We sought, among 10 films that contain aluminium, a crystal with a surface energy of 0.297 J/m², within 0.050 J/m². The surface energy was calculated for one candidate at a time with PBE in VASP.

The mean nearest-neighbour distance of each candidate, as known from earlier calculations, is listed in the table below.

| candidate | crystal structure | film | mean nearest-neighbour distance (Å) |
|---|---|---|---|
| Al2AgPd(110) | Heusler | 6.6 Å | 2.6849 |
| AlInBi2(11-20) | R-3m | 4.3 Å | 2.8339 |
| Al2In3As4P(11-20) | R3m | 6.3 Å | 2.5371 |
| LaAl3Cu(100) | I4mm | 4.3 Å | 2.6222 |
| AlB2AsP2(11-20) | P3m1 | 8.7 Å | 2.0355 |
| AlGaInSb3(11-20) | P3m1 | 6.7 Å | 2.7188 |
| Al3GaPN3(11-20) | P3m1 | 6.6 Å | 1.9039 |
| ScAl2InN4(11-20) | R-3m | 4.6 Å | 2.0378 |
| Al3In2Sb4As(11-20) | R3m | 8.9 Å | 2.6682 |
| AlCo2Si2(0001) | P-3m1 | 4.6 Å | 2.3444 |

Earlier results for films that contain aluminium show that those with a larger mean nearest-neighbour distance mostly have a lower surface energy, and this trend was used to guide the choice of candidates.

The calculation for ScAl2InN4(11-20), the first candidate, gives 2.301 J/m².

As the result exceeds the target, we turned to AlInBi2(11-20), whose mean nearest-neighbour distance is larger (2.8339 Å). The calculated value is 0.285 J/m².

This crystal is therefore the one sought, and the search ends here.